# Biaxial strain in the (001) plane required for a given strain normal to the plane of Si3Ge2SnC2 (Cm)

The target is a strain normal to the plane of −0.7 % ± 0.1 % for Si3Ge2SnC2 (Cm). The biaxial strain in the (001) plane is varied, and each setting is evaluated with PBE in SIESTA 5.4.2. The runs are restricted to the settings -1, -0.5, +0.5 and +1 %.

Starting at −0.5 % gave 0.4 %. Because a crystal that is stretched in a plane usually gets thinner across it, a result that is too high indicates on which side the next setting lies. +1 % was therefore run, giving −0.7 %. With this result inside the tolerance, the search was concluded after two runs.